### The strain along [1-100] under uniaxial stress at which Mg2Cu (P6_222) reaches a desired transverse strain

We look for the strain along [1-100] under uniaxial stress that brings the transverse strain of Mg2Cu (P6_222) to −0.417 %, within 0.050 %, using PBEsol calculations in VASP. We can compute the crystal only at -2, -1, +1 and +2 %.

The search opens at +1 % with a result of −0.280 %.

So far the result is too high, and physics points the way: a crystal that is stretched in one direction usually shrinks across it. The search therefore tries +2 % and obtains −0.543 %.

Neither +1 % nor +2 % hits the target within the tolerance, although these neighbouring settings bracket −0.417 %. The closest result belongs to +2 %, at −0.543 %. Drawing a straight line between the two gives an estimate of about +1.5 % for where the target lies.